Finding the strain along [0001] under uniaxial stress that gives ThBi (R-3m) the transverse strain we want

The question here is simple: which strain along [0001] under uniaxial stress gives ThBi (R-3m) a transverse strain of 0.480 %, to within 0.100 %? We answer it step by step with OFR2 calculations in VASP. Only the following settings are available for the runs: -2, -1, +1 and +2 %.

Our first calculation is at +2 %. The result is -1.062 %.

At the moment the value is too low. It helps to recall that a crystal that is stretched in one direction usually shrinks across it. Following this, we choose -1 %, and the result is 0.531 %.

That is close enough to the target of 0.480 %, and we can stop.